Problem: which of 15 crystals that contain magnesium has a formation energy of -2.38 eV/atom, to within 0.05 eV/atom? We calculate the formation energy with r2SCAN+rVV10 in the unnamed code, one candidate at a time. The table below lists the volume per atom for each candidate, taken from earlier calculations.

| candidate | volume per atom (Å³) |
|---|---|
| MgZnSn2O4 (P4mm) | 14.418 |
| MgSn3O4 (P4mm) | 17.371 |
| MgGeO3 (R-3) | 9.627 |
| MgSnS2 (P4/nmm) | 25.966 |
| MgCd3Co2O6 (P31m) | 13.772 |
| Mg2NiO3 (Immm) | 9.112 |
| MgZnO2 (R3m) | 11.735 |
| MgZnO2 (R-3m) | 9.430 |
| MgZn3Cd2O6 (R3) | 13.017 |
| MgZnAl2Ga2O8 (Imm2) | 9.820 |
| MgPbS2 (I4/mcm) | 21.612 |
| MgGe5O6 (Pmm2) | 14.384 |
| MgZn2Ge3O6 (P3m1) | 14.664 |
| MgCo2O4 (Pmmn) | 9.390 |
| MgMnSe2 (P-4m2) | 25.324 |

Earlier results for crystals that contain magnesium show that those with a larger volume per atom mostly have a higher formation energy. We use this to decide which candidate to try next. Our first candidate, MgZnO2 (R-3m), gives -2.31 eV/atom. The value exceeds the target, so Mg2NiO3, with a smaller volume per atom of 9.112 Å³, comes next and gives -2.43 eV/atom. We have found the crystal we were looking for, after two runs.